### Searching crystals of three elements for a crystal of given effective hole mass

Out of 12 crystals of three elements, which has an effective hole mass of 0.317 mₑ, within 0.050 mₑ? I computed candidates one after another with PBE+D3(BJ) in CP2K 2026.2.

Earlier calculations give the band gap of each candidate:

| candidate | band gap (eV) |
|---|---|
| Ga3InP4 (R3m) | 1.0 |
| LiAlTe2 (R3m) | 0.4 |
| AlGaO3 (R3m) | 1.9 |
| Li3SI (R3) | 3.7 |
| LaAlTe3 (P3m1) | 0.4 |
| Li7AgO4 (P-43m) | 2.5 |
| InAlSb2 (P-4m2) | 0.5 |
| RbAgI2 (P-3m1) | 2.1 |
| CdH2O2 (P-3m1) | 1.6 |
| CsBiO2 (R-3m) | 0.6 |
| Al2SbAs (P3m1) | 0.3 |
| Al4AsP3 (Amm2) | 1.4 |

The choice uses a trend from earlier results for crystals of three elements: where the band gap is larger, the effective hole mass is mostly larger too.

I started with AlGaO3. Its effective hole mass comes out as 0.736 mₑ.

Too high. A smaller band gap should help, so Al4AsP3 (1.4 eV) comes next and yields 0.313 mₑ.

That is the one, so no further candidates need to be checked.